Among 13 crystals that contain indium, one is sought whose mean nearest-neighbour distance equals 2.70 Å to within 0.04 Å. Candidates are calculated one by one with PET-OMat-S in UPET.

The mean atomic mass of each candidate is already known and is listed below.

| candidate | mean atomic mass (u) |
|---|---|
| ZnIn2O4 (spinel) | 51 |
| InAu3 (Pmmn) | 176 |
| In4PN3 (P-43m) | 67 |
| HfIn (CsCl type) | 147 |
| In2Bi3Sb (P-6m2) | 163 |
| Ga2In5As3P4 (R3m) | 76 |
| GaIn2SbAs2 (I-4m2) | 95 |
| ScCrInC (P-6m2) | 56 |
| Na3InF6 (Fm-3m) | 30 |
| Al3Ga2In3P3N5 (Cm) | 45 |
| Al2GaIn3As3P3 (Cm) | 65 |
| InBSb2 (R3m) | 92 |
| Al2In2SbAs3 (Fmm2) | 79 |

For crystals that contain indium, earlier results indicate that the mean nearest-neighbour distance is mostly larger where the mean atomic mass is higher. This serves as a guide.

For the first candidate, HfIn, the calculated mean nearest-neighbour distance is 3.06 Å. To bring the value down, a candidate with a lower mean atomic mass is taken: InBSb2, at 92 u. The result is 2.45 Å. This is too low, so a crystal with a higher mean atomic mass is next: GaIn2SbAs2, with 95 u. It gives 2.65 Å. The search ends without a match. From the results so far and the rule guiding the search, the wanted crystal should have a mean atomic mass between 95 u and 147 u. None of the untried candidates falls in that interval. The closest result was that of GaIn2SbAs2, at 2.65 Å.